Among 12 crystals that contain tin, a crystal with a band gap within 0.090 eV of 1.240 eV is sought. Each candidate is calculated in turn with vdW-DF-cx, using SIESTA. Before these calculations, all structures had been relaxed with PBEsol.

For all candidates, the mean atomic mass is known in advance:

```
candidate            mean atomic mass (u)
CoNi2Sn6 (Immm)                     98.73
BaSn3Pb2O9 (P4/mmm)                 70.12
HfSi2SnO8 (Pm)                      40.11
Cu2ZnSnSe4 (I-42m)                  78.38
BaZr2SnO6 (P4/mmm)                  53.45
TiGe2SnO6 (P4/mmm)                  40.78
Al2GeSnO6 (R3)                      34.13
Ni2CuAg3Sn2 (Pm)                    92.75
Zn2GeSnO6 (R3)                      41.81
KLaSn2O6 (P4/mmm)                   51.14
BaSr2Sn3O9 (P4/mmm)                 54.18
Si2SnPbO8 (Pm)                      42.51
```

Since earlier results for crystals that contain tin mostly pair a higher mean atomic mass with a smaller band gap, the candidates are chosen accordingly.

1. Starting with Cu2ZnSnSe4, the result is 0.000 eV.
2. The value is too low, so we turn to KLaSn2O6, whose mean atomic mass is lower at 51.14 u. Its result is 1.260 eV.

This crystal meets the target of 1.240 eV within the tolerance, and the search stops.